Which of 13 zinc-doped crystals that contain oxygen has a change in volume per atom of 1.404 %, within 0.100 %? We calculate the change in volume per atom with PBEsol in the unnamed plane-wave code, one candidate after another.

For each candidate, the distance to the site's neighbours is already known from earlier calculations:

| candidate | crystal structure | defect | mean distance to neighbours (Å) |
|---|---|---|---|
| AlGa3O6 | R3 | Zn-doped, cell of 40 atoms | 2.0586 |
| InCu3O2 | R-3m | Zn-doped, cell of 24 atoms | 1.9740 |
| LaGaSe2O | Pca2_1 | Zn-doped, cell of 40 atoms | 2.4361 |
| BaInBO3F2 | P-62c | Zn-doped, cell of 48 atoms | 1.8146 |
| LaCu7O12 | Im-3 | Zn-doped, cell of 40 atoms | 2.0271 |
| NbAlO4 | Pbcn | Zn-doped, cell of 48 atoms | 2.0307 |
| GaBO3 | R-3c | Zn-doped, cell of 40 atoms | 1.7790 |
| Sc2GaInO6 | R3 | Zn-doped, cell of 40 atoms | 2.0888 |
| ScInSi2O7 | C2 | Zn-doped, cell of 44 atoms | 2.1428 |
| In2CuO4 | spinel | Zn-doped, cell of 28 atoms | 2.1186 |
| TaInO4 | P2/c | Zn-doped, cell of 24 atoms | 2.1143 |
| AlGa2InO6 | Cm | Zn-doped, cell of 40 atoms | 1.9742 |
| YScAlInO6 | R3 | Zn-doped, cell of 40 atoms | 2.0562 |

Among zinc-doped crystals that contain oxygen, a larger distance to the site's neighbours mostly goes with a smaller change in volume per atom, according to earlier results. The search uses this to pick the next candidate.

The search starts at Zn-doped In2CuO4, whose change in volume per atom is -2.448 %.

The value falls short of the target, so we move to Zn-doped BaInBO3F2, whose distance to the site's neighbours of 1.8146 Å is smaller. It gives 2.162 %.

The result is too high. A larger distance to the site's neighbours points to Zn-doped InCu3O2, with 1.9740 Å, and the calculation gives -0.483 %.

None of the untried candidates has a distance to the site's neighbours between 1.8146 Å and 1.9740 Å, the range in which the results so far and the search rule place the wanted crystal. The search therefore ends after three runs without finding it. The closest value belongs to Zn-doped BaInBO3F2, at 2.162 %.